Selecting from films with (100) faces that contain tellurium by work function

Problem: which of the 12 films with (100) faces that contain tellurium has a work function of 4.86 eV, to within 0.04 eV? The work function is calculated with PBEsol in the unnamed plane-wave code, one candidate at a time.

We begin with the mean nearest-neighbour distance of each candidate, known from earlier calculations.

| candidate | crystal structure | film | mean nearest-neighbour distance (Å) |
|---|---|---|---|
| Mn4P3Te(100) | – | 10 Å, Te at the surface | 2.312 |
| Nb2Te3(100) | C2/m | 6.2 Å | 2.761 |
| InPb4Te5(100) | I4/mmm | 4.5 Å | 2.995 |
| In3SbTe2(100) | Immm | 6.5 Å | 2.942 |
| La4InTe3(100) | I4/mmm | 16.0 Å | 3.155 |
| PtSnTe4(100) | C2/m | 21.9 Å | 2.752 |
| Cu3SbTe4(100) | I-42m | 12.1 Å | 2.532 |
| ThSbTe(100) | P4/nmm | 10.9 Å | 3.147 |
| Cu2SnTe3(100) | Imm2 | 6.5 Å | 2.545 |
| Cu2GeTeS2(100) | Imm2 | 5.9 Å | 2.274 |
| FeCoTe2(100) | Imm2 | 7.9 Å | 2.435 |
| Hf5Si2Ge3Te5(100) | – | 10 Å, Si at the surface | 2.778 |

We are guided by earlier results for films with (100) faces that contain tellurium: where the mean nearest-neighbour distance is larger, the work function is mostly smaller. We begin with Cu2GeTeS2(100), which gives 5.25 eV. Too high. We therefore take Cu3SbTe4(100), whose mean nearest-neighbour distance is larger (2.532 Å), and obtain 4.87 eV. We have found the crystal matching 4.86 eV, after two runs.